Screening of crystals of four elements for minimum direct gap

For 14 crystals of four elements, the question is which one reaches a minimum direct gap of 2.508 eV within 0.070 eV. One candidate after another is calculated with optB88-vdW, using SIESTA 5.4.2. Before these calculations, all structures had been relaxed using rev-vdW-DF2. For all candidates, the mean atomic mass is known already, as listed here.

```
candidate	structure	mean atomic mass (u)
W2Mo2Te5Se3	P3m1	119.5
BiAs3Te4Se2	R3m	110.2
GeSnSeS	P2_1/m	75.6
ScGe2SbS5	P3m1	52.5
YGa2BN4	P3m1	36.9
BiSbTe2S	Cm	123.6
Ga2InBN4	P3m1	40.1
ScGa2BN4	P3m1	31.4
Sc3BiTe4Se2	R3m	101.2
Ge2Sn2TeSe3	Pm	93.4
ZrPtSe2S2	P3m1	84.7
CaZnSn2O4	P4mm	50.9
PtSnSe2S2	P3m1	89.3
Al2GaBN4	Pmm2	23.8
```

Earlier results for crystals of four elements show that those with a higher mean atomic mass mostly have a smaller minimum direct gap, and this guides the choice. The first candidate is ScGa2BN4, with a calculated minimum direct gap of 2.313 eV. Too low a result leads to Al2GaBN4, a candidate with a lower mean atomic mass (23.8 u). The calculation gives 2.472 eV. This crystal is therefore the one sought, and the search ends.